## Finding a chosen band gap among crystals that contain arsenic

The target is a band gap of 1.888 eV, within 0.040 eV. There are 10 crystals that contain arsenic to choose from. Candidates are calculated one by one, using PBE0@PBE in GPAW. These calculations used fixed structures. They had been relaxed earlier with PBEsol.

Each candidate comes with a known mean atomic mass. The values are listed here.

```
candidate    structure  mean atomic mass (u)
Al3As2P         P6_3mc                    44
AlGaIn2As4         I-4                    78
Al2In2As3P          Cm                    67
Al5InSb2As4       Pmm2                    66
In7As3P4            Cm                    82
AlGa5As6            Cm                    69
Ga2InAsP2         Imm2                    65
Al4Sb3As         I-42m                    69
AlGa2AsP2         P3m1                    51
K4HgAsP            R3m                    66
```

Among crystals that contain arsenic, a higher mean atomic mass mostly goes with a smaller band gap. Earlier results show this. We use it to pick the next candidate.

The search begins with Ga2InAsP2. The band gap is 2.170 eV.

That is too high. So the next crystal should have a higher mean atomic mass. The choice is AlGa5As6, with a mean atomic mass of 69 u. It gives 1.877 eV.

The value lies within the tolerance. The crystal we wanted has been found.